### Which of the films with (11-20) faces that contain sulfur has the wanted electron affinity

Target: an electron affinity of 3.60 eV, within 0.02 eV. The candidates are 9 films with (11-20) faces that contain sulfur. We run PBE+D3 calculations in CP2K, one crystal after another. We did not relax the structures again here. They had already been relaxed with PBE. Earlier calculations give the band gap of each candidate. The table below lists them.

```
candidate          crystal structure                    film  band gap (eV)
Cd5Te2Se2S(11-20)                R3m                   6.7 Å           1.49
Cd5Te4S(11-20)                   R3m                   9.2 Å           1.41
Zn6Cd2TeS7(11-20)                  –  8 Å, Te at the surface           2.26
Zn3CdS4(11-20)                     –   8 Å, S at the surface           2.28
La2SO2(11-20)                  P-3m1                   4.1 Å           2.80
NaLiAl2S4(11-20)                P3m1                   9.6 Å           2.23
Zn6Cd2S7O(11-20)                   –   8 Å, O at the surface           1.94
CdS(11-20)                  wurtzite                  10.5 Å           1.72
Zn6Cd2SeS7(11-20)                  –  8 Å, Se at the surface           2.25
```

Earlier results for films with (11-20) faces that contain sulfur show a trend. Those with a larger band gap mostly have a smaller electron affinity. We use this to guide the choice.

The first candidate is Cd5Te2Se2S(11-20). Its electron affinity comes out as 3.87 eV. Since the value is too high, we look for a larger band gap. CdS(11-20) has 1.72 eV. It gives 4.34 eV. The result for CdS(11-20) moved away from the target, against the rule of thumb. So the band gap is not all that matters. Since the value is too high, we look for a larger band gap. NaLiAl2S4(11-20) has 2.23 eV. It gives 3.60 eV. This crystal matches the target within the tolerance. The search is done.